# Working out the biaxial strain in the (100) plane needed for a given density in Si2GeO6 (C222)

The question was at which biaxial strain in the (100) plane the density of Si2GeO6 (C222) would reach 2.692 g/cm³, within 0.005 g/cm³, and we answered it with MACE-MPA-0 calculations in MACE. Only the settings 0, +1.2, +2.4 and +3.6 % are admissible for the calculations.

Our first try was at 0 %, which came out at 2.796 g/cm³.

At this point the value was too high. We knew that stretching a crystal usually lowers its density, so we moved to +1.2 %, which gave 2.761 g/cm³.

We drew a straight line through the last two points, which hit the target near +3.6 %. We ran at +3.6 %, the closest setting we had, and got 2.695 g/cm³.

That landed within the tolerance, which ended the search.